Which strain along [0001] under uniaxial stress brings the density of SiC (wurtzite) to 3.272 g/cm³, within 0.007 g/cm³? The answer is sought with LDA in CP2K. Calculations are available only at the following settings: -2.4, -1.2, 0, +1.2 and +2.4 %.

We start at −1.2 % and obtain 3.335 g/cm³. The value so far is too high. Since stretching a crystal usually lowers its density, the next run moves to 0 %, which gives 3.301 g/cm³. The last two runs, joined by a straight line, point to about +1.0 %. The run at +1.2 %, the nearest setting, gives 3.268 g/cm³. That falls within the tolerance, which ends the search. It took three runs in total.